The aim is the strain along [001] under uniaxial stress at which Ti3PtSi4 (Pm) has a volume per atom of 14.464 Å³ (tolerance 0.010 Å³). Runs were done with MACE-MPA-0 in MACE. Only -4.5, -3, -1.5 and 0 % can be run, and nothing in between.

I began at 0 % and got 14.627 Å³.

The last value is too high, and stretching a crystal usually gives it more volume. The next setting is therefore -3 %, with a result of 14.468 Å³.

That is within the tolerance of the target, so the search stops here after two runs.